**Target minimum direct gap for KYSn2O6 (Amm2): search over pressure**

The pressure is sought at which KYSn2O6 (Amm2) has a minimum direct gap of 3.64 eV, to within 0.03 eV. The minimum direct gap is calculated with r2SCAN using GPAW. Runs can be performed at 0, 2.5, 5 and 7.5 GPa, and at no other setting.

At 2.5 GPa, the first run yields 3.27 eV.

Being too low, and with the direction not yet known from one run, the result calls for a second run at 0 GPa. This gives 3.07 eV.

The linear estimate from the last two runs is about 7.1 GPa. The run is made at 7.5 GPa, the nearest available setting, and gives 3.64 eV.

This lies within the tolerance of the target value, and the search ends here.

Table of all runs, listed in the order in which they were carried out:

| pressure (GPa) | minimum direct gap (eV) |
|---|---|
| 2.5 | 3.27 |
| 0 | 3.07 |
| 7.5 | 3.64 |